# Finding the biaxial strain in the (110) plane that gives Ba2NbRuO6 (P4/mmm) the volume per atom we want

The question here is simple: which biaxial strain in the (110) plane gives Ba2NbRuO6 (P4/mmm) a volume per atom of 13.651 Å³, to within 0.040 Å³? We answer it step by step with PBEsol calculations in Quantum ESPRESSO 7.5. Each calculation has to use one of the settings listed here: -1.5, 0, +1.5 and +3 %.

At 0 %, the first run comes out at 13.137 Å³. With the value currently too low, we can use the fact that stretching a crystal usually gives it more volume. This points us to +1.5 %, which gives 13.390 Å³. The last two runs define a straight line, which crosses the target near +3.0 %. The closest setting on offer is +3 %. It gives 13.649 Å³. That is close enough to the target of 13.651 Å³, and we can stop.